Among 8 crystals that contain tin, a crystal with a minimum direct gap of 0.79 eV ± 0.10 eV is sought. Candidates are calculated one after another using the unnamed plane-wave code at the r2SCAN level. Earlier calculations provide the mean nearest-neighbour distance for every candidate, as shown below.

```
candidate           mean nearest-neighbour distance (Å)
Ge2SnTe2S (Cm)                                   2.6755
Si4GeSn2C5 (Cm)                                  1.9626
HfSnO4 (P2_1/c)                                  2.0638
ZrSnS3 (R3m)                                     2.5127
Sn2Sb2O7 (Fd-3m)                                 2.1157
Al2Ga2SnO8 (C2/m)                                1.8394
CaCdSn2P4 (I-4)                                  2.5632
SiSn (zinc blende)                               2.6056
```

Among crystals that contain tin, a larger mean nearest-neighbour distance has mostly been found together with a smaller minimum direct gap in earlier results, and the search is guided accordingly.

Starting with Al2Ga2SnO8, a value of 3.75 eV was obtained.

Since the value was above the target, SiSn was tried next, with a larger mean nearest-neighbour distance of 2.6056 Å. The result was 1.01 eV.

Joining the last two results by a straight line, the target corresponds to a mean nearest-neighbour distance of approximately 2.6671 Å. The calculation for Ge2SnTe2S, the nearest remaining candidate at 2.6755 Å, gave 0.82 eV.

This is within the tolerance of the target, so this crystal is the one sought, and the search was ended after three runs.